# The biaxial strain in the (0001) plane required for a target density of Ru (hcp)

Calculations with rev-vdW-DF2 in CP2K are used to find the biaxial strain in the (0001) plane that brings the density of Ru (hcp) to 12.09 g/cm³, within 0.02 g/cm³. Calculations are available only at the following settings: 0, +0.75, +1.5 and +2.25 %.

The search begins at +1.5 %, with a result of 11.98 g/cm³. Because stretching a crystal usually lowers its density and the value so far is too low, 0 % is the setting to try next. It gives 12.23 g/cm³. By a linear estimate, the target lies at about +0.84 %. The next run uses the nearest available setting, +0.75 %, and gives 12.10 g/cm³. The result meets the target of 12.09 g/cm³ within the tolerance, so no further run is needed. The search took three runs.